The task is to find, among 13 crystals that contain gallium, one whose effective electron mass equals 0.61 mₑ to within 0.01 mₑ. Candidates are calculated one after another with PBE, using the unnamed code. For each candidate, the band gap is already known from previous calculations:

```
candidate      structure  band gap (eV)
Al4GaAs4P            R3m            1.3
Al4GaBN6              Cm            3.7
GaInO3              R-3c            1.2
Sc2Al2GaInN6          Cm            2.3
Al2GaAs3              Cm            1.1
AlGaAsP              R3m            1.1
Al2GaSb2As          Imm2            0.4
AlGaO3               R32            3.8
Sc2AlGaO6             R3            4.5
YGa5N6              P3m1            1.5
GaAgAsCl      I2_12_12_1            0.4
CaGa4O7             C2/c            2.5
Sr6AlGaN6            P-6            0.5
```

For crystals that contain gallium, earlier work suggests a general tendency: where the band gap is larger, the effective electron mass is mostly larger as well. The search makes use of this. For Al2GaSb2As, the first crystal examined, the result is 0.05 mₑ. With the value below the target, Sc2AlGaO6 is chosen for its larger band gap of 4.5 eV. Its result is 0.61 mₑ. With this value close to 0.61 mₑ, the search has found its crystal after two runs.